Here we look for a crystal with an ionisation energy of 5.00 eV, within 0.10 eV, among 13 films with (0001) faces. One candidate at a time is calculated with PBE using VASP.

The table below collects the band gap for all candidates, known from earlier calculations.

| candidate | crystal structure | film | band gap (eV) |
|---|---|---|---|
| MgCdSn2O6(0001) | – | 10 Å, Cd at the surface | 2.08 |
| SrCd2P2(0001) | – | 15 Å, Cd at the surface | 0.70 |
| Al2O3(0001) | R-3c | 10.9 Å | 4.67 |
| La2Cl3F3(0001) | – | 9 Å, F at the surface | 4.21 |
| Lu2O3(0001) | P-3m1 | 11.5 Å | 3.86 |
| Ga2O3(0001) | R-3c | 6.8 Å | 2.84 |
| Si5S2O8(0001) | – | 9 Å, S at the surface | 2.88 |
| CaMg2Sb2(0001) | P-3m1 | 7.6 Å | 1.47 |
| Ge(0001) | P6_3/mmc | 13.4 Å, H-capped | 0.00 |
| SiO2(0001) | P3_121 | 12.9 Å | 3.67 |
| Rh2O3(0001) | R-3c | 18.7 Å | 0.46 |
| La2O3(0001) | P-3m1 | 6.2 Å | 3.84 |
| Al5Ga2N7(0001) | – | 15 Å, Ga at the surface | 2.20 |

Earlier results for films with (0001) faces show that those with a larger band gap mostly have a higher ionisation energy. We can use this to guide the choice.

To start, we calculate Ga2O3(0001) and obtain 7.07 eV.

The value lies above the target. A crystal with a smaller band gap is therefore next: Rh2O3(0001), whose band gap is 0.46 eV. It gives 4.96 eV.

Here we have found the crystal we wanted, after two runs.